A search among crystals that contain silicon for a given mean nearest-neighbour distance

The target is a mean nearest-neighbour distance of 2.650 Å, within 0.030 Å. There are 10 crystals that contain silicon to choose from. Each is calculated in turn with MACE-MPA-0 in MACE. The candidates and their known mean atomic masses are listed below.

| candidate | mean atomic mass (u) |
|---|---|
| Ti2Pt2SiGe (Pmn2_1) | 98 |
| Hf2SiPb (Pmn2_1) | 148 |
| Mg2SiSnP4 (I-4) | 40 |
| Ni2Pd2PtRuSi3 (Amm2) | 79 |
| Ti2NiPtSi4 (Pm) | 58 |
| CoNiSi2Ge2 (R-3m) | 53 |
| HfSiGe2O8 (Pm) | 40 |
| SiC (P6_3mc) | 20 |
| TaSiGe (Cm) | 94 |
| Fe6PtSi (P4/mmm) | 70 |

Earlier results for crystals that contain silicon show a trend. Those with a higher mean atomic mass mostly have a larger mean nearest-neighbour distance. We use this to guide the choice.

1. The first candidate is HfSiGe2O8. Its mean nearest-neighbour distance comes out at 1.879 Å.
2. Too low. A crystal with a higher mean atomic mass is next. Ti2Pt2SiGe has 98 u and gives 2.516 Å.
3. The result is below the target. The next choice is Hf2SiPb, with a higher mean atomic mass of 148 u. It gives 2.725 Å.

The search is complete, and it found nothing. Following the search rule, the wanted crystal should have a mean atomic mass from 98 u to 148 u. Not one of the untried candidates lies in this span. Over three runs, the closest value was 2.725 Å, for Hf2SiPb.